Here the minimum direct gap of Cd4TeSeS2 (Amm2) should come out at 1.14 eV, within 0.02 eV. The unknown is the biaxial strain in the (100) plane. We search for it with GLLB-SC runs in GPAW. Before these calculations, each crystal structure had been relaxed with r2SCAN. Only a fixed set of settings is allowed: -1.6, -0.8, 0, +0.8 and +1.6 %.

A first calculation at 0 % gives 1.04 eV.
The value is below the target. To find out which way to move, we add a run at −1.6 %. This gives 1.25 eV.
From the last two runs, a linear estimate gives roughly −0.76 %. The closest setting we can use is −0.8 %. There the value is 1.15 eV.
That lies within the tolerance. The search is complete after three runs.